## Band gap across crystals that contain oxygen: progress toward a match

Our aim was to identify, among 10 crystals that contain oxygen, a crystal with a band gap of 0.9 eV to within 0.1 eV. Each candidate's band gap was calculated in turn with PBEsol in Quantum ESPRESSO 7.5. Previous calculations provide the mean nearest-neighbour distance for all candidates, which are summarised in the table that follows.

```
candidate   structure  mean nearest-neighbour distance (Å)
GaPb2BiO6      P4/mmm                                 2.14
Ba2Al2HgO6       R-3m                                 1.94
In2CuAuO4        C2/m                                 1.99
Mg2P2O7          C2/m                                 1.63
Sr2RuSnO6      P4/mbm                                 2.12
NaLaSO         P4/nmm                                 2.55
CrIn6O12          R-3                                 1.98
NbVAg2O6        Fm-3m                                 2.05
ZrHfSiPbO8      I-4m2                                 1.88
NiO         rock salt                                 2.05
```

Within crystals that contain oxygen, earlier results show the mean nearest-neighbour distance and the band gap moving in opposite directions for the most part, with a larger mean nearest-neighbour distance mostly meaning a smaller band gap, and this informed the order of the search. We began with NbVAg2O6 and obtained a band gap of 0.4 eV. The result was too low. We therefore chose a candidate with a smaller mean nearest-neighbour distance, CrIn6O12 with 1.98 Å, and obtained 1.0 eV. With this result the sought crystal had been found, and no further candidates were examined.